This search covers 10 crystals of space group I-42m and targets a formation energy of −1.570 eV/atom within 0.100 eV/atom. The formation energy is calculated for each candidate in turn, with PBE in VASP 6.6.1.

For each candidate, the volume per atom is already known from earlier calculations:

| candidate | volume per atom (Å³) |
|---|---|
| La7Co4Ni12 | 16.8 |
| Na3PS4 | 26.4 |
| TiCu4S4 | 17.6 |
| NaLaPb2O6 | 15.0 |
| HfTi3O8 | 10.4 |
| SmCo4Sb6 | 20.4 |
| SrTi2SnO6 | 12.2 |
| ScZn2CuSe4 | 24.3 |
| YTi2AgO6 | 11.5 |
| BaSrZr2O6 | 14.7 |

We are guided by a trend from earlier results for crystals of space group I-42m: a larger volume per atom mostly comes with a higher formation energy.

YTi2AgO6 comes first, and its formation energy is −2.674 eV/atom. Since the value falls short, we try La7Co4Ni12, whose volume per atom is larger at 16.8 Å³. It gives −0.253 eV/atom. By a linear estimate the target lies at a volume per atom of about 13.9 Å³. BaSrZr2O6 (14.7 Å³) is the nearest candidate left and gives −3.294 eV/atom. The last two results point, on a straight line, to a volume per atom of about 15.9 Å³. The nearest remaining crystal is NaLaPb2O6, with 15.0 Å³, giving −1.559 eV/atom. This is the crystal we were after, which completes the search.